The task is to find the biaxial strain in the (0001) plane at which Mg2TiGeO6 (R3) has a volume per atom of 9.360 Å³, within 0.020 Å³. The calculations use LDA in VASP. The available settings are limited to -3, -2, -1 and 0 %.

At 0 %, the first calculation gives 9.716 Å³. So far the value is too high. It is known that stretching a crystal usually gives it more volume. This points to -1 % as the next setting. The result is 9.592 Å³.

By a straight line through the last two results, the target lies at about -2.9 %. The nearest setting available is -3 %. There the result is 9.347 Å³. This is within the tolerance of the target. The search ends with three runs in total.